Which of the crystals with the antifluorite structure has the required bulk modulus

Which of 13 crystals with the antifluorite structure has a bulk modulus of 94 GPa, within 7 GPa? To answer this, we calculate the bulk modulus of one candidate after another with PET-OMat-S in UPET.

We begin from the values of volume per atom found in earlier calculations, which are given for each candidate in the table.

```
candidate,volume per atom (Å³)
In2Au,24.472
Mg2Si,21.501
Ca2Ge,31.234
Cu2C,10.249
Mg2Ge,21.956
Pd2Si,15.646
Mg2Pb,27.515
Ga2Pt,18.185
Rb2S,40.097
Na2S,23.611
Ir2P,14.559
Zn2Pt,17.820
Cs2S,46.473
```

The choice is guided by a tendency seen in earlier results for crystals with the antifluorite structure: a larger volume per atom mostly goes with a lower bulk modulus.

Starting with Cu2C, we obtain 180 GPa. Too high a value calls for a larger volume per atom. The next candidate is Mg2Ge, at 21.956 Å³, and it yields 51 GPa. Joining the last two results by a straight line, we expect the target at a volume per atom of roughly 18.054 Å³. Among the candidates left, Ga2Pt (18.185 Å³) is nearest, and its result is 93 GPa. The result matches the target of 94 GPa within the tolerance, so this is the crystal we were looking for.